# Control of the band gap of Hf5Se4S6 (Cm) by biaxial strain in the (001) plane

The question was at which biaxial strain in the (001) plane the band gap of Hf5Se4S6 (Cm) comes to 0.38 eV, within 0.02 eV. We answered it with rev-vdW-DF2 calculations in CP2K. All structures were first relaxed with PBE+D3(BJ), a method other than the one used here. The accessible settings are restricted to -3, -2, -1 and 0 %.

The initial run at 0 % resulted in 0.56 eV. The search began at an extreme setting. That run gave a value above the target. All remaining candidates therefore lie on one side. The next run, at -1 %, gives 0.52 eV. The last change moved toward the target but fell short. A run further on, at -2 %, gave 0.38 eV. This meets the tolerance. In total, the search required three runs.

The runs described in this section are listed below in the order of execution.

| strain (%) | band gap (eV) |
|---|---|
| 0 | 0.56 |
| -1 | 0.52 |
| -2 | 0.38 |